The goal is an in-plane stress of −1.929 GPa for VP2O7 (P2_1), within 0.300 GPa. We change the biaxial strain in the (100) plane and calculate the in-plane stress with PBE, using the unnamed code. Only the settings -2.4, -1.2, +1.2 and +2.4 % can be used for the runs.

The first run is at −2.4 %. It gives −3.992 GPa. The current value is too low. Because more stretching needs more tensile stress, the next setting is +1.2 %. This run gives 1.944 GPa. A straight line through the last two points crosses the target near −1.1 %. The closest setting we can run is −1.2 %. It gives −2.004 GPa. This lies within the tolerance. The search took three runs.